Screening crystals of space group R-3m for a target volume per atom

Using VASP with PBE, the workflow calculates the volume per atom of 14 crystals of space group R-3m one by one until it finds a value of 24.58 Å³, within 0.80 Å³. The following table lists the known mean atomic mass of each candidate.

<table>
<tr><th>candidate</th><th>mean atomic mass (u)</th></tr>
<tr><td>Zn2S</td><td>54</td></tr>
<tr><td>MgSi3N2</td><td>23</td></tr>
<tr><td>PtTeSe3</td><td>112</td></tr>
<tr><td>InTe4</td><td>125</td></tr>
<tr><td>LiReS2</td><td>64</td></tr>
<tr><td>TiB2N3</td><td>19</td></tr>
<tr><td>BaGe3F2</td><td>66</td></tr>
<tr><td>Zn3H2</td><td>40</td></tr>
<tr><td>Cd3SnS4</td><td>73</td></tr>
<tr><td>Y3Se2</td><td>85</td></tr>
<tr><td>Al2Si3N</td><td>25</td></tr>
<tr><td>Ta2F</td><td>127</td></tr>
<tr><td>Ag2B3</td><td>50</td></tr>
<tr><td>CaSe</td><td>60</td></tr>
</table>

Since, among crystals of space group R-3m, the volume per atom has mostly been larger where the mean atomic mass is higher, the workflow takes this into account when choosing the next candidate.

Beginning with Ag2B3, the workflow obtains a volume per atom of 11.58 Å³. Since the result lies below the target, a crystal with a higher mean atomic mass is taken next: Y3Se2, at 85 u, which gives 26.65 Å³. The linear estimate from the last two results is a mean atomic mass of about 80 u. Among those left, Cd3SnS4 lies closest (73 u) and gives 46.60 Å³. The result for Cd3SnS4 moved away from the target, against the rule of thumb, which shows that mean atomic mass is not all that matters. The search continues. Since the result lies above the target, a crystal with a lower mean atomic mass is taken next: Zn2S, at 54 u, which gives 17.69 Å³. From the last two points, a linear estimate suggests a mean atomic mass of roughly 59 u. The candidate nearest to this is CaSe, with 60 u, and its result is 24.52 Å³. With this value the crystal meets the requirement, and no further candidates need to be calculated.